Out of 9 sheets that contain silicon, we want the one with an electron affinity of 4.209 eV within 0.020 eV. The electron affinity comes from PBE+D3(BJ) calculations in GPAW 26.7.0, done candidate by candidate.

For each candidate, the mean nearest-neighbour distance is known from earlier calculations and is given in the following table.

| candidate | form | mean nearest-neighbour distance (Å) |
|---|---|---|
| SiGe5P6 | 2 layers | 2.34 |
| SiGe2P3 | 2 layers | 2.32 |
| SiSn3S8 | single layer | 2.44 |
| CrSiTe3 | 2 layers | 2.52 |
| SiGeP2 | 2 layers | 2.31 |
| Nb4SiTe4 | single layer | 2.68 |
| SiP2 | 2 layers | 2.26 |
| Cr2SiGeTe6 | 2 layers | 2.55 |
| Si2CO2 | 2 layers | 1.73 |

To pick candidates we lean on earlier results for sheets that contain silicon: those with a larger mean nearest-neighbour distance mostly have a larger electron affinity.

Our first calculation is for SiGe2P3: 4.132 eV. To bring the value up we choose a larger mean nearest-neighbour distance: SiGe5P6 has 2.34 Å and gives 4.196 eV. The result lies within the tolerance, so this crystal is the one we wanted.